Searching crystals of space group P3m1 that contain molybdenum for a given Fermi velocity

Target: a Fermi velocity of 7.7 ×10⁵ m/s, within 0.2 ×10⁵ m/s. Candidates: 11 crystals of space group P3m1 that contain molybdenum. Each is calculated in turn with PBE in FLEUR. Atomic positions and cells were first relaxed with PBEsol. Known mean atomic mass of the candidates:

| candidate | mean atomic mass (u) |
|---|---|
| NbWMo | 124.23 |
| WMoSiC | 79.97 |
| WMoSiB | 79.67 |
| TaMoCS | 80.24 |
| RuMoSiC | 59.28 |
| NbMoSiC | 57.24 |
| TaMoAsC | 90.96 |
| FeMoBiP | 97.94 |
| TaWMo | 153.58 |
| TaMoCN | 75.73 |
| VMoSiC | 46.75 |

Among crystals of space group P3m1 that contain molybdenum, a higher mean atomic mass has mostly gone with a higher Fermi velocity in earlier results. The choice follows this trend. TaMoAsC comes first. Its Fermi velocity is 3.1 ×10⁵ m/s. Too low. Next comes TaWMo, with a higher mean atomic mass of 153.58 u. Result: 7.5 ×10⁵ m/s. That matches 7.7 ×10⁵ m/s within the tolerance. The search stops after two runs.